**A wanted ionisation energy among films with (11-20) faces: search notes**

Question: which of the 12 films with (11-20) faces has an ionisation energy of 6.6 eV, within 0.1 eV? I calculate the ionisation energy with LDA in VASP, one candidate at a time.

For each candidate the band gap is already known from earlier calculations, as follows.

| candidate | crystal structure | film | band gap (eV) |
|---|---|---|---|
| GaSb(11-20) | wurtzite | 10.7 Å | 0.8 |
| Al2Ga2InAs5(11-20) | R3m | 6.1 Å | 0.2 |
| ScAlCu2O4(11-20) | P-3m1 | 4.5 Å | 1.4 |
| YAlO3(11-20) | P3m1 | 9.9 Å | 2.8 |
| MgCdTe2(11-20) | P3m1 | 4.5 Å | 2.6 |
| InAlSb2(11-20) | R3m | 8.9 Å | 0.7 |
| Ga5AsP2N2(11-20) | R3m | 7.2 Å | 1.0 |
| Al2Ga5In3N10(11-20) | – | 8 Å, Al at the surface | 1.1 |
| Sr2CaF6(11-20) | P-3m1 | 5.9 Å | 5.5 |
| NaYF4(11-20) | – | 8 Å, Y at the surface | 6.1 |
| Zn2SeS(11-20) | P3m1 | 5.8 Å | 2.4 |
| GeSn(11-20) | R-3m | 8.5 Å, H-capped | 0.5 |

My choice follows earlier results for films with (11-20) faces, in which a larger band gap mostly came with a higher ionisation energy.

I begin with Al2Ga5In3N10(11-20) and get 5.8 eV. Too low, so next a crystal with a larger band gap: YAlO3(11-20), at 2.8 eV. It gives 5.0 eV. For YAlO3(11-20) the value went the wrong way despite its band gap, so the rule of thumb does not hold every time. The search continues. Since the value is too low, I pick NaYF4(11-20), whose band gap is larger at 6.1 eV. Result: 7.7 eV. Drawing a straight line through the last two points, I expect the target near a band gap of 4.8 eV. I take Sr2CaF6(11-20) (5.5 eV) and get 6.6 eV. It matches 6.6 eV within the tolerance, so this is the crystal I wanted.